Adjustment of biaxial strain in its plane to reach a set film height for ZrSnSe4 (single layer)

This search determined the biaxial strain in its plane at which the film height of ZrSnSe4 (single layer) equalled 3.231 Å within 0.008 Å, using PBEsol in the unnamed code. The available settings were limited to -2.4, -1.2, 0, +1.2 and +2.4 %, and no runs were made at other values.

The first run, at 0 %, gave 3.193 Å. Because the value was too low and the direction of change was not yet known, +1.2 % was tried next, with a result of 3.151 Å. The straight line through the two most recent results crossed the target near −1.1 %. At −1.2 %, the nearest available setting, the result was 3.235 Å. The target of 3.231 Å was thereby met within the tolerance, and the search ended after three runs.

All runs were recorded in the table below, in the order in which they were carried out.

| strain (%) | height (Å) |
|---|---|
| 0 | 3.193 |
| 1.2 | 3.151 |
| −1.2 | 3.235 |